Adjusting biaxial strain in the (001) plane to reach a set mean nearest-neighbour distance for Bi2Sb2Te3S3 (R3m)

The mean nearest-neighbour distance of Bi2Sb2Te3S3 (R3m) is to be brought to 2.9205 Å (tolerance 0.0010 Å) by varying the biaxial strain in the (001) plane. Each run uses LDA in CP2K. Runs can be set up at 0, +1, +2 and +3 %. Intermediate settings are not possible.

First run at +1 %: 2.9100 Å.

Current value: too low. Since stretching a crystal usually moves its atoms apart, the next setting is +2 %. Result: 2.9199 Å. The target was 2.9205 Å, and this result is within tolerance. Done.